## Selection by degree of spin polarisation near the Fermi level from crystals of space group I4/m

For 8 crystals of space group I4/m I look for a degree of spin polarisation near the Fermi level of 95.25 %, allowing 3.00 %. The degree of spin polarisation near the Fermi level is calculated in CP2K with PBE, one candidate after another. The mean nearest-neighbour distance of each candidate is known from earlier calculations and is listed below.

```
candidate  mean nearest-neighbour distance (Å)
Sr2ZrRuO6                               2.1476
Ca2TiRuO6                               2.0624
Li4MoO4                                 1.9355
Sr2RuPbO6                               2.1399
Sr2HfRuO6                               2.1468
Sr2RuSnO6                               2.1417
Sr2NbRuO6                               2.1426
Li4ReO4                                 1.9096
```

The choice is guided by a trend seen earlier for crystals of space group I4/m. Where the mean nearest-neighbour distance is larger, the degree of spin polarisation near the Fermi level is mostly higher as well. Beginning with Li4ReO4, I get 14.65 %. To bring the value up I take Sr2RuSnO6, whose mean nearest-neighbour distance of 2.1417 Å is larger. It yields 97.63 %. The search is complete after two runs, since this is the crystal sought.